The task: find among 12 crystals of three elements one whose maximum zone-centre phonon frequency without LO shift is 165.15 cm⁻¹, within 20.00 cm⁻¹. I worked through the candidates one at a time with PBE in the unnamed plane-wave code. Earlier calculations already give the bulk modulus of each candidate, and I have collected them in the table below.

```json
[
  {"candidate": "V3Bi3N8 (Pm)", "bulk modulus (GPa)": 44},
  {"candidate": "Hf3CN2 (I4/mmm)", "bulk modulus (GPa)": 253},
  {"candidate": "MgZnO2 (P3m1)", "bulk modulus (GPa)": 121},
  {"candidate": "ZrSn3S8 (R-3m)", "bulk modulus (GPa)": 36},
  {"candidate": "TiSn3S8 (R-3m)", "bulk modulus (GPa)": 38},
  {"candidate": "InBSb2 (P-4m2)", "bulk modulus (GPa)": 55},
  {"candidate": "HfVSi2 (Pmmm)", "bulk modulus (GPa)": 138},
  {"candidate": "ZnCdSb4 (F222)", "bulk modulus (GPa)": 31},
  {"candidate": "NbSiC2 (P6_3mc)", "bulk modulus (GPa)": 190},
  {"candidate": "MgCuP (P-62m)", "bulk modulus (GPa)": 94},
  {"candidate": "Sc3In2N5 (I4/mmm)", "bulk modulus (GPa)": 181},
  {"candidate": "In5As2P3 (R3m)", "bulk modulus (GPa)": 54}
]
```

Earlier results for crystals of three elements show that those with a higher bulk modulus mostly have a higher maximum zone-centre phonon frequency without LO shift, and I used this to guide my choice.

1. I started with Sc3In2N5, which gives 607.66 cm⁻¹.
2. The result is above the target, so I picked ZnCdSb4, whose bulk modulus is lower at 31 GPa. It gives 163.51 cm⁻¹.

So this is the crystal the search was meant to find.